### Selecting from crystals of space group I-4 by volume per atom

Problem: which of the 12 crystals of space group I-4 has a volume per atom of 9.65 Å³, to within 0.90 Å³? The volume per atom is calculated with WC in SIESTA, one candidate at a time.

The table gives the known mean atomic mass of each candidate.

```json
[
  {"candidate": "La8Sn5Pb", "mean atomic mass (u)": 136.57},
  {"candidate": "Zr2HfTiO8", "mean atomic mass (u)": 44.73},
  {"candidate": "Li2LuYF8", "mean atomic mass (u)": 35.81},
  {"candidate": "Cu2HgSnS4", "mean atomic mass (u)": 71.83},
  {"candidate": "AlGaAu2S4", "mean atomic mass (u)": 77.36},
  {"candidate": "GaInAg2Te4", "mean atomic mass (u)": 113.84},
  {"candidate": "ZrTi2SnO8", "mean atomic mass (u)": 36.14},
  {"candidate": "LiGeBO4", "mean atomic mass (u)": 22.05},
  {"candidate": "SiGeO4", "mean atomic mass (u)": 27.45},
  {"candidate": "MgCu2SnS4", "mean atomic mass (u)": 49.79},
  {"candidate": "ZrHf2TiO8", "mean atomic mass (u)": 52.01},
  {"candidate": "Zr2SiGeO8", "mean atomic mass (u)": 34.26}
]
```

For crystals of space group I-4, earlier results show the volume per atom is mostly larger where the mean atomic mass is higher. That points the way. Candidate 1 is SiGeO4, with a volume per atom of 14.60 Å³. Above target, so the next candidate has a lower mean atomic mass. This is LiGeBO4, at 22.05 u, giving 10.14 Å³. The result agrees with the target of 9.65 Å³ within the tolerance, so this is the crystal sought.